The question is which of 11 crystals that contain phosphorus has a minimum direct gap of 2.54 eV, within 0.04 eV. The minimum direct gap is calculated with rVV10 in Quantum ESPRESSO, one candidate at a time. The table below lists the volume per atom of each candidate. These values come from earlier calculations.

<table>
<tr><th>candidate</th><th>structure</th><th>volume per atom (Å³)</th></tr>
<tr><td>BP</td><td>P-6m2</td><td>16.663</td></tr>
<tr><td>GeP</td><td>C2/m</td><td>22.030</td></tr>
<tr><td>InP</td><td>R-3m</td><td>26.906</td></tr>
<tr><td>BP</td><td>R-3m</td><td>12.013</td></tr>
<tr><td>AlInP2</td><td>P-4m2</td><td>23.741</td></tr>
<tr><td>AlP</td><td>R-3m</td><td>21.684</td></tr>
<tr><td>GaAsP2Te6</td><td>R3</td><td>31.143</td></tr>
<tr><td>SiGeP2</td><td>P3m1</td><td>23.761</td></tr>
<tr><td>GaP</td><td>R-3m</td><td>21.303</td></tr>
<tr><td>PH13C16O2</td><td>P-1</td><td>9.339</td></tr>
<tr><td>YPbPI2</td><td>P-6m2</td><td>42.286</td></tr>
</table>

Candidates are chosen with one trend in mind. In earlier results for crystals that contain phosphorus, those with a larger volume per atom mostly show a smaller minimum direct gap. Candidate one is GeP. Its calculated minimum direct gap is 0.41 eV. The result is below the target. The next candidate should have a smaller volume per atom. That is BP (R-3m), at 12.013 Å³, which gives 2.52 eV. This crystal reaches 2.54 eV within the tolerance. The search stops here.